The aim is to find the thickness of a film with (111) faces at which the density of states near the Fermi level of Rb2WCl6 (Fm-3m) reaches 1.187 states/eV per atom, within 0.006 states/eV per atom. Calculations with PBEsol in GPAW are used to answer this. Runs can be carried out at 5.7, 11.4, 17 and 22.7 Å, and at no other settings.

Starting at 17 Å, the calculation returns 1.203 states/eV per atom. Too high a value after one run leaves the direction open, so 11.4 Å is tried next and gives 1.234 states/eV per atom. Because the last change led away from the target, the next setting, 22.7 Å, lies on the other side. It gives 1.189 states/eV per atom. This lies within the tolerance, and the search ends.